**Crystals of the NiAs type: identification of a crystal with a specified density**

Which of 11 crystals of the NiAs type has a density of 6.338 g/cm³, within 0.100 g/cm³? The density is calculated with PBEsol in the unnamed plane-wave code, one candidate at a time. Candidates and their mean atomic masses, known in advance:

```
candidate	mean atomic mass (u)
TiSe	63.4
TiP	39.4
NbAs	83.9
CuPt	129.3
InN	64.4
CoAs	66.9
AlRu	64.0
TiSn	83.3
LaS	85.5
ZnTe	96.5
SrO	51.8
```

In earlier results for crystals of the NiAs type, the density is mostly higher where the mean atomic mass is higher. This was taken as a guide for the search among crystals of the NiAs type.

The search begins with TiSn, which gives 6.449 g/cm³.

The value exceeds the target. A lower mean atomic mass is chosen, that of CoAs (66.9 u), giving 8.417 g/cm³.

CoAs does not follow the rule of thumb: its result moved away from the target. Factors besides the mean atomic mass matter. Search continued. To bring the value down, SrO is calculated (mean atomic mass 51.8 u, lower): 5.206 g/cm³.

By the linear estimate, the mean atomic mass should be about 57.1 u. Nearest among the remaining crystals: TiSe, 63.4 u, giving 6.388 g/cm³.

The crystal sought is therefore this one. No further candidates were examined.